Among 12 crystals of space group Pmmn, one with a band gap of 0.909 eV within 0.100 eV is sought. PBE calculations in SIESTA treat one candidate at a time. Earlier calculations provide the mean nearest-neighbour distance for all candidates, as shown here.

```json
[
  {"candidate": "ZrHfO4", "mean nearest-neighbour distance (Å)": 2.08},
  {"candidate": "CsNa2BO3", "mean nearest-neighbour distance (Å)": 1.91},
  {"candidate": "ScAlN2", "mean nearest-neighbour distance (Å)": 2.10},
  {"candidate": "NiCu2Sn", "mean nearest-neighbour distance (Å)": 2.61},
  {"candidate": "Pb2SeS", "mean nearest-neighbour distance (Å)": 3.04},
  {"candidate": "V2O5", "mean nearest-neighbour distance (Å)": 1.70},
  {"candidate": "NiSi", "mean nearest-neighbour distance (Å)": 2.37},
  {"candidate": "ZrHfS4", "mean nearest-neighbour distance (Å)": 2.55},
  {"candidate": "HfTiN2", "mean nearest-neighbour distance (Å)": 2.18},
  {"candidate": "ZrHfSe4", "mean nearest-neighbour distance (Å)": 2.69},
  {"candidate": "ZrTiSi2", "mean nearest-neighbour distance (Å)": 2.63},
  {"candidate": "Au3Pd", "mean nearest-neighbour distance (Å)": 2.87}
]
```

Among crystals of space group Pmmn, a larger mean nearest-neighbour distance has mostly gone with a smaller band gap in earlier results. The choice of the next candidate relies on this, within crystals of space group Pmmn only.

First candidate: Pb2SeS, giving 0.568 eV. Too low: the search moves to a smaller mean nearest-neighbour distance, choosing Au3Pd (2.87 Å). The result is 0.000 eV. With Au3Pd, the result moved the wrong way despite its mean nearest-neighbour distance. Other factors play a part, and the search goes on. The next candidate, NiCu2Sn, has a smaller mean nearest-neighbour distance of 2.61 Å and gives 0.000 eV. This is too low, so a crystal with a smaller mean nearest-neighbour distance is next: NiSi, with 2.37 Å. It gives 0.000 eV. Below target, so a smaller mean nearest-neighbour distance is needed. ScAlN2, at 2.10 Å, gives 0.903 eV. This matches the target of 0.909 eV within the tolerance, so the crystal is the one looked for.